This work finds, by PET-OMat-S+D3(BJ) calculations with UPET, the strain along [001] under uniaxial stress for which the mean nearest-neighbour distance of Cs2MnS2 (Ibam) equals 2.8513 Å to within 0.0020 Å. Within this study, simulations are restricted to -1.5, -0.75, 0, +0.75 and +1.5 %.

Starting from 0 %, the result is 2.8634 Å. At this stage the result is too high. It is known that stretching a crystal usually moves its atoms apart. The search therefore moves to -1.5 %, which yields 2.8422 Å.

Following a straight line through the latest pair of runs points to roughly -0.86 %. The calculation at -0.75 % returns 2.8527 Å. This value is within the tolerance, and the search stops here after three runs.

All runs described above are listed below in the order in which they were performed.

| strain (%) | mean nearest-neighbour distance (Å) |
|---|---|
| 0 | 2.8634 |
| -1.5 | 2.8422 |
| -0.75 | 2.8527 |